Search of crystals that contain scandium for a given effective hole mass

Goal: among 9 crystals that contain scandium, find one with an effective hole mass of 1.2 mₑ, within 0.1 mₑ. Effective hole mass is calculated one candidate at a time with vdW-DF-C09 in SIESTA. These calculations start from structures relaxed with PBEsol. Earlier calculations supply minimum direct gap for all candidates, listed below.

| candidate | minimum direct gap (eV) |
|---|---|
| ScInN2 (R3m) | 1.44 |
| Na2ScInF6 (Fm-3m) | 2.58 |
| ScInAg2F6 (Fm-3m) | 0.41 |
| Sc3In2N5 (R-3m) | 1.20 |
| La2ScInO6 (P2_1/c) | 4.31 |
| Sc2Ga3Sb5 (Imm2) | 0.76 |
| Y2ScAl3N6 (P3m1) | 2.47 |
| Y2ScInN4 (R3m) | 1.44 |
| ScAl3In2N6 (P3m1) | 0.87 |

For crystals that contain scandium, a larger minimum direct gap has mostly gone with a larger effective hole mass in earlier results. That trend steers the selection.

First candidate: Na2ScInF6. Effective hole mass: 1.0 mₑ. The result is below target, so La2ScInO6, with a larger minimum direct gap of 4.31 eV, is next. It gives 1.2 mₑ. This crystal meets the target within tolerance. The search stops here.